**Selecting by volume per atom from a set of crystals that contain lead**

Which of 12 crystals that contain lead has a volume per atom of 36.2 Å³, within 1.0 Å³? The volume per atom is calculated with rev-vdW-DF2 in CP2K 2026.2, one candidate at a time.

To guide the search, we use the mean atomic mass of each candidate, which is already available:

```
candidate  structure  mean atomic mass (u)
SiGe4PbN8       C2/m                    46
LaPb3Te4       Pm-3m                   159
Pb2SeS          R-3m                   131
SrPbAsI         Pmm2                   124
Ge7Sn3Pb2         Cm                   107
Si6SnPb        P-42m                    62
Ge7Pb3           R3m                   113
Pb2TeSe        P-4m2                   155
Ag2PbBiI        P3m1                   152
HfPbCO          P3m1                   103
Sc3PbC         Pm-3m                    71
TaPbSe2        P-6m2                   137
```

Earlier calculations on crystals that contain lead show that the volume per atom mostly increases with the mean atomic mass. This rule, which we apply only to crystals that contain lead, guides the choice.

The first candidate is TaPbSe2, and its volume per atom comes out as 25.0 Å³. Too low. We therefore choose LaPb3Te4, whose mean atomic mass is higher (159 u), and find 35.8 Å³. We have found the crystal we were looking for, which ends the search.